### Search among crystals that contain selenium for a target minimum direct gap

Target: a minimum direct gap of 1.47 eV, within 0.04 eV. Candidates: 10 crystals that contain selenium. Each is calculated in turn with PBEsol in VASP 6.6.1. The crystal structures come from an earlier relaxation with PBE. The mean atomic mass of each candidate is already known:

```json
[
  {"candidate": "MgZn2Se3", "structure": "P3m1", "mean atomic mass (u)": 65.33},
  {"candidate": "SiSe2", "structure": "I-42d", "mean atomic mass (u)": 62.01},
  {"candidate": "GeSe2", "structure": "I-42d", "mean atomic mass (u)": 76.86},
  {"candidate": "In2SeS", "structure": "Pmn2_1", "mean atomic mass (u)": 85.17},
  {"candidate": "Sn2Pb4TeSeS4", "structure": "Amm2", "mean atomic mass (u)": 116.75},
  {"candidate": "Na3SbSe4", "structure": "I-43m", "mean atomic mass (u)": 63.33},
  {"candidate": "K2Li2GeSe4", "structure": "Fddd", "mean atomic mass (u)": 53.40},
  {"candidate": "Sn2SeS", "structure": "Pmn2_1", "mean atomic mass (u)": 87.11},
  {"candidate": "Al2CdSe4", "structure": "spinel", "mean atomic mass (u)": 68.89},
  {"candidate": "SnPbSeS", "structure": "R3m", "mean atomic mass (u)": 109.24}
]
```

For crystals that contain selenium, earlier results indicate that the minimum direct gap is mostly smaller where the mean atomic mass is higher. The search uses this to decide which candidate to try.

The search starts with SnPbSeS. The result is 0.15 eV. This is too low. The next candidate is SiSe2, whose mean atomic mass is lower, at 62.01 u. It gives 2.44 eV. By a straight line through the two latest results, the target lies near a mean atomic mass of 82.02 u. In2SeS is closest among the rest, at 85.17 u, and gives 1.42 eV. The result is below the target. GeSe2 has a lower mean atomic mass (76.86 u) and is tried next. It gives 1.60 eV. Status: no match. Expected mean atomic mass range: 76.86 u to 85.17 u, from the results so far and the search rule. Untried candidates in this range: none. Closest result: In2SeS, with 1.42 eV.